# Target mean nearest-neighbour distance of V3B4 (Immm) and the corresponding biaxial strain in the (010) plane

Calculations with r2SCAN in VASP 6.6.1 were used to find the biaxial strain in the (010) plane at which V3B4 (Immm) attains a mean nearest-neighbour distance of 1.9403 Å, within 0.0020 Å. Results can be obtained at -2, -1, 0, +1 and +2 %, and at no other settings.

A first run was made at +1 % and gave 1.9646 Å. Because stretching a crystal usually moves its atoms apart, a value that is too high indicates on which side the next setting should lie. Accordingly, 0 % was tried, with a result of 1.9524 Å.

According to a straight line through the two latest results, the target lies at about -1.0 %. At -1 %, the nearest possible setting, 1.9403 Å was obtained. As this falls within the tolerance, no further settings were examined.

The table below gives every run in the sequence in which it was carried out.

```
strain (%),mean nearest-neighbour distance (Å)
1,1.9646
0,1.9524
-1,1.9403
```